Reaching a set band gap in TiGeO4 (Pmmm) by changing the strain along [100] under uniaxial stress

Target: a band gap of 1.33 eV for TiGeO4 (Pmmm), with a tolerance of 0.01 eV. We vary the strain along [100] under uniaxial stress and calculate each case with PBE in CP2K 2026.2. The available runs are at -2, -1, 0, +1 and +2 % only.

We start at 0 % and get 1.19 eV. That is too low. One run does not tell us which way to go, so we try +1 % next and get 1.12 eV. Drawing a line through the last two points puts the target near -2.0 %. We take -2 %, the closest option, and get 1.33 eV. That is inside the tolerance. No further runs are needed.